**Finding the share of Ti replaced by Sn that gives Na2TiO3 (C2/c) a chosen lattice parameter c**

This section searches for the share of Ti replaced by Sn that gives Na2TiO3 (C2/c) a lattice parameter c of 11.256 Å, within 0.010 Å, using MACE-MPA-0 in MACE. In this workflow the setting can take the values 0, 25, 50, 75 and 100 % and nothing in between.

A first run at 75 % yields 11.202 Å. The value is too low. With only one run we cannot tell the direction, so we try 100 % next and get 11.261 Å. The result is within the tolerance, which ends the search. Exactly 11.256 Å would correspond to about 97.9 %, interpolated between the runs.